**Matching of a target electron affinity within a set of films that contain cadmium**

Which of 14 films that contain cadmium has an electron affinity of 4.024 eV, to within 0.100 eV, is determined by calculating one candidate after another with PBEsol in CP2K 2026.2. The following table lists the band gap of the candidates as determined in earlier calculations.

| candidate | crystal structure | film | band gap (eV) |
|---|---|---|---|
| CdPbSe2(10-10) | P6_3mc | 11.0 Å | 1.208 |
| Zn2CdO3(010) | Imm2 | 15.0 Å | 0.537 |
| Cd2Pb3Te2S3(11-20) | R3m | 4.2 Å | 1.730 |
| CdHg2Te3(010) | Imm2 | 6.9 Å | 1.040 |
| HgCdTe2(11-20) | P3m1 | 9.2 Å | 1.263 |
| SrCdF4(11-20) | R-3m | 4.0 Å | 4.445 |
| CdO(110) | zinc blende | 10.8 Å | 0.417 |
| ZnCdO2(11-20) | P3m1 | 6.8 Å | 0.897 |
| CdPbF4(001) | – | 8 Å, Cd at the surface | 3.605 |
| Sr3Cd2S5(001) | – | 15 Å, Cd at the surface | 0.406 |
| CdGeN2(11-20) | P3m1 | 6.6 Å | 0.248 |
| ZnCd3Te4(010) | Cm | 4.5 Å | 2.596 |
| CdHg2Se3(11-20) | P3m1 | 8.7 Å | 0.793 |
| CdGeAs2(110) | I-42d | 8.4 Å | 0.548 |

The choice of the next candidate was guided by earlier results for films that contain cadmium, according to which the electron affinity mostly falls as the band gap rises. Starting with ZnCd3Te4(010), a value of 2.932 eV is obtained. This result is too low, so a crystal with a smaller band gap is taken next: CdPbSe2(10-10), with a band gap of 1.208 eV. It gives 4.113 eV. As this value lies within the tolerance of the target, the search among the crystals was concluded with this candidate.